Among 9 crystals with the wurtzite structure, I searched for one whose effective electron mass equals 0.181 mₑ to within 0.010 mₑ, using rSCAN calculations in GPAW, one candidate at a time. The minimum direct gap of each candidate is known from earlier calculations and is listed below.

| candidate | minimum direct gap (eV) |
|---|---|
| CdSe | 1.1 |
| InP | 1.1 |
| GaP | 1.7 |
| BN | 9.0 |
| AlN | 5.0 |
| BP | 2.9 |
| CdS | 1.6 |
| AlP | 2.9 |
| GaN | 2.3 |

I picked the next candidate using a trend seen in earlier results for crystals with the wurtzite structure, where those with a larger minimum direct gap mostly also have a larger effective electron mass.

Starting with AlN, I obtain 0.311 mₑ. Because this is too high, I picked GaN next, with a smaller minimum direct gap (2.3 eV). The calculation yields 0.176 mₑ. That is within the tolerance of the target, and I stopped the search at this crystal.